Goal: a formation energy of -1.448 eV/atom for CsRbSnBr6 (F-43m), within 0.010 eV/atom, by choice of share of Br replaced by Cl. The runs are done with SevenNet-0 in SevenNet. Only the settings 0, 33.3, 66.7, 83.3 and 100 % are available for runs.

We start at 83.3 % and obtain -1.556 eV/atom. The result falls short of the target. A second run at 100 % is needed to see the trend, and it yields -1.595 eV/atom. Fitting a straight line to the last two results puts the target near 37 %. The run at 33.3 %, the nearest setting, gives -1.444 eV/atom. The value is close enough to the target, so the search ends after three runs.